# Finding the right biaxial strain in the (001) plane for a chosen band gap in MgSn5O6 (P4mm)

At which biaxial strain in the (001) plane does the band gap of MgSn5O6 (P4mm) reach 0.565 eV, within 0.020 eV? Calculations with LDA in SIESTA 5.4.2 can answer this. Runs were possible at a fixed set of settings only. These were 0, +0.75, +1.5 and +2.25 %.

A first calculation at 0 % gives 0.309 eV. The search began at an extreme setting. The result came out too low. Only settings on one side can raise it, so +0.75 % is next. The new value is 0.420 eV.

A linear estimate from the last two results points to about +1.73 %. We run the closest setting, +1.5 %, and get 0.526 eV. We keep going the same way, to +2.25 %. That gives 0.628 eV. The search ends without a match. The target of 0.565 eV lies between the results for +1.5 % and +2.25 %, two neighbouring settings. Neither result is within the tolerance. The closest is +1.5 %, with 0.526 eV. A straight line between the two results reaches the target at about +1.79 %.